## Finding the pressure that gives In2Ag9Au (Cmmm) its target mean nearest-neighbour distance

We want the pressure at which the mean nearest-neighbour distance of In2Ag9Au (Cmmm) comes to 2.88 Å, give or take 0.01 Å. Calculations with PBE in VASP should tell us. The choice is restricted to the settings we can actually run, which are 0, 3, 6 and 12 GPa.

At 12 GPa, the first result is 2.84 Å. So far the result is too low. We know that pressure usually brings the atoms closer together, so that points to 6 GPa as the next setting. It gives 2.88 Å. Good enough: it is inside the tolerance band around 2.88 Å, so no further runs are needed.